## Searching films that contain selenium for a chosen electron affinity

This search goes through 11 films that contain selenium to find one with an electron affinity of 3.3 eV, within 0.1 eV. The electron affinity is calculated with HSE06 in VASP, one candidate at a time. The structures used here were relaxed beforehand with a different method, PBEsol.

From earlier calculations we already know the band gap of each candidate. The table lists them.

```
candidate              crystal structure                    film  band gap (eV)
ZnBe3Cd2Te3Se3(10-10)               P31m                  12.2 Å            2.7
OsSbSe(100)                       P2_1/c                  11.7 Å            0.5
Ti2SeO3(001)                           –  9 Å, Se at the surface            2.7
Mg5Se2S3(010)                         Cm                   6.1 Å            3.8
NaInSe2(11-20)                      R-3m                   7.9 Å            2.8
Sn2TeSe(11-20)                      R-3m                   4.3 Å            1.5
ZrSe2(100)                        P2_1/c                  19.2 Å            0.9
Zn3Cd2Se2S3(11-20)                   R3m                   4.0 Å            3.5
Cd2HgTe2Se(11-20)                   P3m1                   9.0 Å            1.8
SnSeS(110)                        I4_1md                   7.9 Å            1.5
GaCuSe2(110)                       I-42d                   5.9 Å            1.4
```

What do earlier results for films that contain selenium tell us? Mostly, a larger band gap goes together with a smaller electron affinity, and we will let this guide the choice. First on the list is SnSeS(110), which gives an electron affinity of 4.8 eV. Because the result is too high, we choose Zn3Cd2Se2S3(11-20), whose band gap of 3.5 eV is larger. Its result is 3.1 eV. Because the result is too low, we choose NaInSe2(11-20), whose band gap of 2.8 eV is smaller. Its result is 3.3 eV. This is the crystal we were looking for, so the search is finished.